The band gap of crystals that contain carbon and the choice of a crystal

Among 11 crystals that contain carbon, we look for one whose band gap is 2.155 eV, to within 0.100 eV. Each candidate is calculated in turn with PBE0, using PySCF 2.15.1. Before these calculations were made, the structures were relaxed with PBEsol, a different method. For every candidate the mean atomic mass is already known, and the table below lists it.

| candidate | mean atomic mass (u) |
|---|---|
| SiC3 (P3m1) | 16.03 |
| TaAlC2 (P6_3mc) | 57.99 |
| NbGaC2 (P6_3mc) | 46.66 |
| TaGaC2 (P6_3mc) | 68.67 |
| SiC (P6_3mc) | 20.05 |
| Si3SnC4 (Pmm2) | 31.38 |
| TiSiC2 (P6_3mc) | 24.99 |
| HfC (zinc blende) | 95.25 |
| Si3SnC4 (P3m1) | 31.38 |
| SiC (wurtzite) | 20.05 |
| VGaC2 (P6_3mc) | 36.17 |

The choice is guided by what earlier results show for crystals that contain carbon: a higher mean atomic mass usually comes with a smaller band gap. Starting with SiC (wurtzite), we find a band gap of 3.977 eV. To bring the value down, we move to a higher mean atomic mass and take TaGaC2, at 68.67 u. The calculation gives 1.768 eV. A linear estimate from the last two results places the target near a mean atomic mass of 60.15 u. The closest candidate left is TaAlC2, with 57.99 u. It yields 2.086 eV. Since the result is within the tolerance, the search has found its crystal.